## A target density of states near the Fermi level among crystals that contain cerium

The search covers 12 crystals that contain cerium, looking for a density of states near the Fermi level of 2.401 states/eV per atom give or take 0.100 states/eV per atom. Each candidate is calculated in turn, with PBEsol in VASP.

The table lists the volume per atom for each candidate, taken from earlier calculations.

```
candidate	structure	volume per atom (Å³)
CeLuMgGe2	Cmmm	21.750
CeCuPbO4	I4mm	14.123
Ce2AsICl2	P4mm	24.823
Ce2AlFeO6	Fm-3m	10.364
Li2CeP2	P4/nmm	16.492
CeMg2	cubic Laves	25.568
Ba2CeMoO6	P4/mmm	15.264
CeNi2Si2	I4/mmm	15.010
Ce2GaSb4As	I4mm	23.657
CeZr	R-3m	23.879
CeGaO3	cubic perovskite	11.367
Ce2TiAlO6	P4/mmm	11.151
```

Earlier results for crystals that contain cerium show that those with a larger volume per atom mostly have a higher density of states near the Fermi level. This guides the choice here, though the rule is drawn from crystals that contain cerium only.

The search starts with Ce2AsICl2, whose density of states near the Fermi level comes out at 2.796 states/eV per atom.

Too high. The next candidate should have a smaller volume per atom, so CeLuMgGe2 (21.750 Å³) is tried. It gives 1.329 states/eV per atom.

On a linear estimate the target needs a volume per atom of about 23.996 Å³. Among the remaining candidates, CeZr is closest at 23.879 Å³. Its result is 2.331 states/eV per atom.

This is the crystal that was looked for, so the search ends here.